For ScAl2GaO6 (R3), the biaxial strain in the (0001) plane is varied until the band gap is 4.4 eV within 0.1 eV. All runs use PBEsol in VASP 6.6.1. The settings open to calculation are -2, -1, 0, +1 and +2 %, and no others.

The search starts at 0 %, with a result of 4.6 eV. Too high. With one run the direction is unknown, so a second run is made at +2 %: 4.0 eV. The last two runs, joined by a straight line, put the target at about +0.7 %. The run at +1 %, nearest available, gives 4.3 eV. This is within the tolerance. The search is complete after three runs.